Target: a Young's modulus of 140.8 GPa, within 3.0 GPa. Candidates: 9 crystals that contain silver. Each is calculated in turn with PET-OMat-S in UPET.

For each candidate, the formation energy was calculated earlier. The table below collects these values.

```
candidate	structure	formation energy (eV/atom)
InCuAgPd	P3m1	-0.0025
Cu2AgRh	P2/m	0.1568
Co2NiAg	I4/mmm	0.3224
LiZn3Ag4	Im-3m	-0.1330
Ni3AgN	Pm-3m	-0.0005
CoAgSiGe	Pmc2_1	-0.0587
ZrAg	P4/nmm	-0.1377
Zr3Ag4Ge2	P-62m	-0.3308
ScAgS2	P3m1	-1.2231
```

The choice of candidates relies on earlier results for crystals that contain silver. There, the Young's modulus mostly rises with the formation energy. Those with a higher formation energy mostly have a higher Young's modulus.

The first calculation is for LiZn3Ag4. The result is 58.4 GPa. Since the value is too low, Co2NiAg follows. Its formation energy of 0.3224 eV/atom is higher. The calculation gives 138.7 GPa. The tolerance is met. This crystal is the result of the search.